### MgSe (wurtzite): adjusting pressure to reach a wanted lattice parameter a

To see at which pressure MgSe (wurtzite) attains a lattice parameter a of 4.10 Å, within 0.01 Å, we run a sequence of calculations with LDA in Quantum ESPRESSO. The calculations are limited to a fixed set of settings, namely 0, 1.5, 3, 4.5 and 6 GPa, and no values in between are available.

A first run at 0 GPa yields 4.17 Å. The value so far is too high. Since pressure usually shortens the lattice parameters, the next setting should lie on the side this indicates, and so we take 1.5 GPa, which gives 4.14 Å.

If we draw a straight line through the last two points, it meets the target near 3.5 GPa. We take 3 GPa, the closest setting we have, and obtain 4.11 Å. That meets the tolerance, and we can stop after three runs.